Matching a target effective electron mass within crystals that contain nitrogen

Task: among 9 crystals that contain nitrogen, find one with an effective electron mass of 0.16 mₑ, within 0.01 mₑ. Method: PBEsol. Program: VASP 6.6.1. One candidate per run.

For each candidate, earlier calculations provide the minimum direct gap. These values are listed below.

```
candidate    structure  minimum direct gap (eV)
Ca2MgZnI2N2       Cmm2                     0.63
YGaN2              R3m                     1.41
Al2BN3          P6_3mc                     4.53
LuCuBrN           P3m1                     1.89
LuInN2        I4_1/amd                     1.15
LaN3O6             R3m                     2.28
YScAl2N4          Pmm2                     0.84
Ga4InBN6            Cm                     1.40
Al5C3N          P6_3mc                     1.49
```

Guide for the search: in earlier results for crystals that contain nitrogen, the effective electron mass is mostly larger where the minimum direct gap is larger. First candidate: LuCuBrN. Its effective electron mass comes out at 0.33 mₑ. This is too high. The next choice is YGaN2, whose minimum direct gap is smaller, at 1.41 eV. It gives 0.16 mₑ. This crystal is the one sought. The search ends.